For PaInRu2 (Heusler), the strain normal to the plane should come to 3.01 %, within 0.20 %. Calculations with PBEsol in VASP 6.6.1 determine the biaxial strain in the (001) plane needed. Calculations are available only at the following settings: -1.6, -0.8, +0.8 and +1.6 %.

Starting at +1.6 %, the run gives -1.99 %.
So far the result is too low. It is known that a crystal that is stretched in a plane usually gets thinner across it. The search therefore continues with +0.8 % and obtains -1.11 %.
The last step went the right way but not far enough, so -0.8 % comes next. It gives 1.51 %.
The linear estimate from the last two runs is about -1.72 %. We take -1.6 %, the nearest setting available, and obtain 2.90 %.
The search is complete, since the result now meets the target of 3.01 % within the tolerance. It used four runs.